The question addressed here is at which biaxial strain in the (0001) plane the phonon-limited electron mobility at 300 K of Zn2SeS (P3m1) reaches 514.8 cm²/(V s), within 2.0 cm²/(V s), and calculations with Quantum ESPRESSO 7.5 at the PBEsol level are used to answer it. Mobilities combine HSE06 bands (VASP) with GGA electron–phonon couplings (Quantum ESPRESSO). Calculations are available only at -1.5, -1, -0.5 and 0 %, so the answer has to be drawn from these settings.

A calculation at 0 % provides the starting value of 490.4 cm²/(V s).

A value that is too low at the very end of the range leaves only the settings on one side to be tried, and the search accordingly moved to -1 %, where the result was 515.4 cm²/(V s).

As this result falls within the tolerance around the target of 514.8 cm²/(V s), the search stopped at this point.